At which biaxial strain in the (001) plane does the minimum direct gap of BaClF (P4/nmm) reach 5.30 eV, within 0.01 eV? We answer this with calculations using PBEsol in VASP. For this question, the runs are limited to 0, +0.75, +1.5 and +2.25 %. Other settings cannot be computed here.

For a start, we try 0 %, which gives 5.22 eV.

Here is what we know so far: the first run used the end of the range, and its value is too low. The remaining settings all lie on one side of it. Trying +0.75 % next, we get 5.26 eV.

If we draw a straight line through the last two results, it hits the target at about +1.50 %. We run the nearest available setting, +1.5 %, and get 5.30 eV.

This falls within the tolerance, so the search is finished.